Which of 13 crystals that contain germanium has a longitudinal speed of sound of 5.042 km/s, within 0.090 km/s? The longitudinal speed of sound is calculated with PET-MAD-S 1.6 in UPET, one candidate at a time.

Earlier calculations give the following values of volume per atom for the candidates.

\begin{tabular}{lr}
\hline
candidate & volume per atom (Å³) \\
\hline
TaSi4Ge4C (Cm) & 19.3 \\
GeS (rock salt) & 19.9 \\
GeSn (wurtzite) & 29.1 \\
Mg2GeSnAs2P2 (C2) & 24.9 \\
Si3Ge2SnN8 (Pm) & 11.9 \\
Si5GeP8 (Cc) & 20.9 \\
Zr2Nb2Si3Ge (Pm) & 16.6 \\
Cd2Ge2As3P (C2) & 24.5 \\
Si4Ge5Sn (I-4) & 22.6 \\
Ge4Sn (I-4m2) & 25.4 \\
Ge4Sn7C3 (R3m) & 22.9 \\
Cd2SiGeO6 (R3) & 10.8 \\
Ti2VGe6 (C222) & 15.3 \\
\hline
\end{tabular}

For crystals that contain germanium, earlier results suggest that a larger volume per atom usually comes with a lower longitudinal speed of sound, so the choice follows that trend. The first candidate is Si3Ge2SnN8. Its longitudinal speed of sound comes out as 7.925 km/s. The last value is too high. Choosing a larger volume per atom leads to Mg2GeSnAs2P2, with a volume per atom of 24.9 Å³, which gives 5.002 km/s. Its result lies within the tolerance, so this is the crystal that was looked for.